Calculations with rev-vdW-DF2 in VASP 6.6.1 are used to find the pressure at which SeBr (Aea2) has a lattice parameter b of 5.7712 Å, within 0.0300 Å. Runs are restricted to 2, 4, 6 and 8 GPa.

At 2 GPa, a value of 6.3359 Å is obtained in the first run. Because pressure usually shortens the lattice parameters, and the value so far is too high, the search was moved to 4 GPa. A value of 6.2340 Å was found. Since the target was approached but not reached, the next run is made further on, at 8 GPa, giving 5.6502 Å. The target lies between the results at 4 GPa and 8 GPa, so 6 GPa is run next. It gives 5.7679 Å. The result is close enough to 5.7712 Å, so the search is ended. In total, four runs were made. For exactly 5.7712 Å, interpolation between the runs indicates a setting of about 5.99 GPa.